### Finding a crystal with a chosen band gap among crystals of space group I4/mmm that contain bromine

To find which of 8 crystals of space group I4/mmm that contain bromine has a band gap of 4.258 eV within 0.100 eV, I calculated the band gap for one candidate at a time with PBE in the unnamed code. The formation energy of every candidate is available from previous calculations, listed below.

| candidate | formation energy (eV/atom) |
|---|---|
| K3Na2Br5 | −1.7293 |
| Na4MgTe2Br2 | −1.1037 |
| Cs3Na2Br5 | −1.6880 |
| Rb3Na2Br5 | −1.7035 |
| Cs2Pb2IBr5 | −1.3493 |
| Na4LiBr5 | −1.6286 |
| Cs2RbBr3 | −1.8603 |
| Cs2Pb2I5Br | −1.1795 |

Earlier results for crystals of space group I4/mmm that contain bromine show that those with a higher formation energy mostly have a smaller band gap. That is a useful guide when choosing the next candidate.

The first candidate is Na4LiBr5, and its band gap comes out at 4.065 eV. We are below the target, so I chose Cs3Na2Br5, which has a lower formation energy (−1.6880 eV/atom). The calculation gives 3.620 eV. That goes against the rule of thumb: Cs3Na2Br5 is further from the target, so the formation energy alone doesn't decide it. We are below the target, so I chose Cs2RbBr3, which has a lower formation energy (−1.8603 eV/atom). The calculation gives 4.208 eV. So this crystal is the one, found after three runs.